Our target is an electron mean free path at 300 K of 16.7 nm for W (bcc), within 0.1 nm, and the setting to vary is the biaxial strain in the (110) plane. Each run is a PBEsol calculation in the unnamed plane-wave code. Only certain settings are open to the calculations here, namely 0, +0.75, +1.5 and +2.25 %.

Starting at 0 %, we obtain 17.1 nm. The search began at an extreme setting, and the result came out too high. That leaves settings on one side only. Trying +0.75 % next gives 16.7 nm. That is within the tolerance, so the search stops here.